**Finding the pressure that gives SrO (rock salt) the wanted minimum direct gap**

Which pressure gives SrO (rock salt) a minimum direct gap of 3.114 eV, within 0.010 eV? Calculations with LDA in ABINIT 10.8.3 settle this. We pick the answer from 0, 3, 6 and 12 GPa, because those are the only settings we can run.

We start at 0 GPa and get 3.170 eV. Our first run sits at an extreme setting, and its value comes out too high. Only settings on one side remain, so we try 6 GPa next, which gives 3.071 eV.

Fitting a straight line to the last two runs puts the target near 3.4 GPa. We take 3 GPa, the closest setting, which yields 3.120 eV. This meets the target of 3.114 eV within the tolerance, which ends the search after three runs.

The table below lists every run described above, in the order we made them.

```
pressure (GPa)  minimum direct gap (eV)
0                                 3.170
6                                 3.071
3                                 3.120
```